Among 10 crystals of space group Cm, which one reaches a minimum direct gap of 0.88 eV, to within 0.10 eV? Candidates are calculated one by one with rSCAN in GPAW. The crystal structures had been relaxed with PBEsol before these calculations.

For all candidates the mean atomic mass is known in advance:

| candidate | mean atomic mass (u) |
|---|---|
| In8AsP7 | 76 |
| Al4GaInN6 | 31 |
| AlGa3O6 | 33 |
| GaAlN2 | 31 |
| Ga8AsP7 | 53 |
| Ba3TiAl2O8 | 46 |
| Al3Ga2InSb6 | 89 |
| Ga4Sb2AsP | 79 |
| Al8AsP7 | 32 |
| AlGaInP3 | 51 |

For crystals of space group Cm, earlier results suggest that a higher mean atomic mass mostly goes with a smaller minimum direct gap, and the choice of candidates follows this.

First candidate: Ga8AsP7, with a minimum direct gap of 1.18 eV. The result is above the target. I turn to a crystal with a higher mean atomic mass, In8AsP7 (76 u), which gives 0.89 eV. With this, the crystal that meets the target of 0.88 eV is found, and the search ends.